Goal: find the thickness of a film with (110) faces at which the minimum direct gap of NaF (rock salt) reaches 4.966 eV, within 0.004 eV. Calculations with PBE+D3(BJ) in CP2K 2026.2 answer this. These calculations use structures previously relaxed with PBEsol. Runs are possible only at 6.6, 9.8, 13.1 and 16.4 Å.

The first run, at 6.6 Å, gives 4.882 eV. Result too low at the extreme setting used first. Only one side is left to try, starting with 9.8 Å: 4.929 eV.

Not far enough yet. The next run, further along at 16.4 Å, gives 4.966 eV. With 4.966 eV at 16.4 Å, the search ends after three runs.